# A search over crystals of space group Imm2 that contain arsenic for a target band gap

We have 10 crystals of space group Imm2 that contain arsenic. We want one with a band gap of 0.714 eV, give or take 0.090 eV. Each candidate is calculated separately with LAK in VASP. Before these calculations, the crystal structures had been relaxed. The method for that was PBE.

The mean atomic mass is available for all candidates. Here are the values:

```
candidate,mean atomic mass (u)
Al6GaAs6N,49.7
Al3AsP2,36.3
TaNbAsP,94.9
Al2GaAs2P,50.8
Al3As2P,43.6
In5AsP4,77.3
In5Sb4As,113.6
Al6GaAs6P,50.9
Ga2InAs3,79.8
Ga2BAs3,62.5
```

Here is a rule of thumb for crystals of space group Imm2 that contain arsenic. When the mean atomic mass is higher, the band gap is mostly smaller. Earlier results support this, and we use it to choose.

First up is Al2GaAs2P, which gives 2.184 eV.

That is too high. So we want a crystal whose mean atomic mass is higher. We take Ga2InAs3, with a mean atomic mass of 79.8 u. It gives 0.657 eV.

This meets 0.714 eV within the tolerance. So the search has found its crystal.